### Finding the biaxial strain in the (001) plane that gives SrCaTi2O6 (I-42m) a target mean nearest-neighbour distance

At which biaxial strain in the (001) plane does the mean nearest-neighbour distance of SrCaTi2O6 (I-42m) come to 2.0567 Å, within 0.0010 Å? Calculations with MACE-MPA-0 in MACE answer this. No values are stored for settings other than -3.6, -2.4, -1.2 and 0 %.

The search opens with a run at -2.4 %, which gives 2.0652 Å.

So far the result is too high, and stretching a crystal usually moves its atoms apart. This points to -3.6 % as the next setting. It gives 2.0568 Å.

That result is close enough to 2.0567 Å, and the search stops after two runs.